At what isotropic strain does BeTe (zinc blende) have a volume per atom of 20.15 Å³, within 0.20 Å³? PBEsol runs in the unnamed code are used to find out. At -3, 0, +1 and +2 % a run is possible, and at no other setting.

Starting at 0 % yields 22.00 Å³. The value so far is too high. Since a stretched lattice has more volume per atom, the next setting is −3 %. It gives 20.08 Å³.

With 20.08 Å³, the run at −3 % meets the target. This took two runs in all. By interpolation between runs, about −2.89 % would give exactly 20.15 Å³.